This search looks for the biaxial strain in the (0001) plane that gives Zr6FeTe2 (P-62m) a density of 7.17 g/cm³, within 0.03 g/cm³. All runs use PBE in VASP. The available settings are -3, -1.5, 0, +1.5 and +3 %, and no others can be run.

Starting at 0 %, we get 7.46 g/cm³. We know that stretching a crystal usually lowers its density. With the current value too high, that points toward +3 %, which comes out at 7.18 g/cm³. This falls inside the tolerance, so the search is finished.